## Selection of a crystal by c-axis phonon-limited resistivity at 300 K from crystals of three elements

Among 12 crystals of three elements, one with a c-axis phonon-limited resistivity at 300 K of 15 μΩ cm, within 3 μΩ cm, was sought. Candidates were calculated one after another with r2SCAN in the unnamed plane-wave code.

The Drude plasma energy of each candidate was known from earlier calculations and is listed below.

| candidate | structure | Drude plasma energy (eV) |
|---|---|---|
| ZrVC2 | R-3m | 4.6 |
| Ti2InN | R3m | 3.4 |
| NbPtRu2 | P4/mmm | 6.1 |
| TiNbAl2 | I4/mmm | 4.7 |
| HfTaC2 | R-3m | 6.4 |
| Ru2SiGe | P4/mmm | 5.9 |
| SrAgO2 | P4/mmm | 4.5 |
| V2GeC | R3m | 4.0 |
| Al3NiCu2 | P-3m1 | 6.7 |
| Cu3AgPt2 | P3m1 | 7.1 |
| Ti2VC3 | P-3m1 | 4.2 |
| WMoSi4 | P4/mmm | 2.5 |

Among crystals of three elements, a higher Drude plasma energy had mostly gone with a lower c-axis phonon-limited resistivity at 300 K in earlier results. The search used this as a guide, within crystals of three elements only.

1. First, Al3NiCu2 was calculated. Its c-axis phonon-limited resistivity at 300 K came out as 7 μΩ cm.
2. The result lay below the target. The next candidate, NbPtRu2, had a lower Drude plasma energy (6.1 eV) and gave 13 μΩ cm.

With this result inside the tolerance, the crystal was identified and no further candidates were examined. The search used two runs.